Finding the pressure that gives CoNiRuSi6 (Imm2) a desired density

For CoNiRuSi6 (Imm2), we searched for the pressure that brings the density to 5.54 g/cm³, allowing a deviation of 0.02 g/cm³, using PBEsol as implemented in GPAW 26.7.0. Runs are available at 0, 4, 8 and 16 GPa and at no other settings.

Our first calculation was done at 0 GPa. It yields 5.31 g/cm³. The value so far is too low. Since pressure raises the density, the next run moved to 8 GPa, which gave 5.53 g/cm³. This is within the tolerance of the target value, so the search ends here after two runs.